The task: among 12 crystals that contain germanium, find one whose mean nearest-neighbour distance is 2.6958 Å, within 0.0300 Å. We run PET-MAD-S 1.6 in UPET for one crystal at a time.

We do not need to calculate the mean atomic mass. It is known for all candidates:

| candidate | structure | mean atomic mass (u) |
|---|---|---|
| GeSn | P-3m1 | 96 |
| ReGe2 | I4/mmm | 110 |
| Zn2Ga2CdGeO8 | Cm | 42 |
| Si5GeC4 | Imm2 | 26 |
| ZrTi3Si3Ge | Pm | 49 |
| Cs2GePbI6 | P4/m | 131 |
| ZrHfGe2O6 | Pmm2 | 51 |
| Li2ZnGe | F-43m | 38 |
| Ge11Sn5 | P3m1 | 87 |
| VWGe4 | C2/m | 88 |
| WMoSi3Ge | Pm | 73 |
| Ge3SnO8 | Cmmm | 39 |

Earlier results give us a rule of thumb for crystals that contain germanium. When the mean atomic mass is higher, the mean nearest-neighbour distance is mostly larger too. This guides which candidate we try. We start with ZrHfGe2O6. The result is 2.0483 Å. Too low. The next candidate should have a higher mean atomic mass. We choose GeSn, whose mean atomic mass is 96 u, and get 2.6412 Å. Draw a straight line through the last two results. It reaches the target near a mean atomic mass of 100 u. The closest remaining candidate is ReGe2 (110 u), and it gives 2.6824 Å. That is close enough to 2.6958 Å. This crystal is the one we wanted.